## Reaching a wanted minimum direct gap in AlH3O3 (P2_12_12_1) by adjusting the biaxial strain in the (001) plane

We now ask at which biaxial strain in the (001) plane the minimum direct gap of AlH3O3 (P2_12_12_1) reaches 8.52 eV, to within 0.03 eV, and we answer this with calculations using PBE0@PBE in GPAW. The starting point for these calculations was a set of structures already relaxed with PBE. Here the choice is limited: a run can be performed at -2, -1, 0, +1 and +2 %, and at no other setting.

At -2 %, the first calculation gives a value of 8.62 eV. A value that is too high at an end of the range tells us which way to go, since settings exist on one side only. The next step is 0 %, and this run gives 8.38 eV. A linear estimate from the last two runs places the target near -1.2 %. The nearest setting we can use is -1 %, and there the calculation gives 8.51 eV. The result therefore lies close enough to the target of 8.52 eV, and we stop after three runs.

The table below collects all of the runs just described, listed in the order in which they were carried out.

```
strain (%)	minimum direct gap (eV)
-2	8.62
0	8.38
-1	8.51
```